At which biaxial strain in the (001) plane does the volume per atom of Cu2GeS3 (Cc) reach 18.744 Å³, within 0.010 Å³? This is determined by calculations with CHGNet 0.3.0 in the chgnet package. No settings other than -1, 0, +1 and +2 % were considered in the calculations.

The search is started at +2 %, where 18.867 Å³ is obtained.

The next run used 0 %, which gave 18.750 Å³. This setting was chosen on the side indicated by physics, since stretching a crystal usually gives it more volume and the preceding value was too high. The target 18.744 Å³ is thereby reached within the tolerance, and no further runs were made.